We want the volume per atom of ZnGeN2 (R-3m) at 9.86 Å³, within 0.01 Å³, and need the biaxial strain in the (10-10) plane that gets us there. Method: PBEsol, program: CP2K. The available settings are limited to 0, +0.5, +1 and +1.5 %, and the answer must be sought among these.

The first run, at 0 %, gives 9.76 Å³. The value so far is too low. Since stretching a crystal usually gives it more volume, the next run uses +0.5 %, which gives 9.83 Å³. Still not there, though the direction is right. At +1.5 % we get 10.02 Å³. Target is somewhere between +0.5 % and +1.5 %. A run at +1 %, between the two, gives 9.90 Å³. Neither +0.5 % nor +1 % gets within the tolerance of the target, although 9.86 Å³ lies between their results and the two settings are neighbours. The nearer one is +0.5 %, with 9.83 Å³. A straight line through both results crosses 9.86 Å³ at about +0.71 %.